Which of 13 crystals of space group F-43m has a density of 9.931 g/cm³, to within 0.300 g/cm³? We calculate the density with PET-OMAD-S in UPET 0.3.1, one candidate at a time.

Before any calculation, we already know the mean atomic mass of each candidate, as listed below.

| candidate | mean atomic mass (u) |
|---|---|
| BaLiLaTeO6 | 50.7 |
| MgAgPdSn | 89.3 |
| LiInCuAu | 95.6 |
| LiZnAuSn | 97.0 |
| NaInPtPb | 135.0 |
| Li2MgCd | 37.6 |
| LiMg2Ge | 32.0 |
| LiMgIn2 | 65.2 |
| CsTlSnCl6 | 74.3 |
| RbNaTiF6 | 30.0 |
| MgInAgSn | 91.4 |
| CsKNaYCl6 | 49.7 |
| Be5Pd | 25.2 |

Earlier results for crystals of space group F-43m show that those with a higher mean atomic mass mostly have a higher density. We use this to guide the choice.

Our first candidate, LiMg2Ge, has a density of 2.884 g/cm³.

This is too low, so we turn to a crystal with a higher mean atomic mass: LiZnAuSn, whose mean atomic mass is 97.0 u. It gives 9.433 g/cm³.

Too low, then, and so the next candidate should have a higher mean atomic mass. We take NaInPtPb (135.0 u) and find 10.944 g/cm³.

The search stops here without finding the crystal. The rule we followed, together with what we have computed, points to a mean atomic mass between 97.0 u and 135.0 u, but no candidate left to try has a value there. Of the crystals examined, LiZnAuSn came nearest, with 9.433 g/cm³.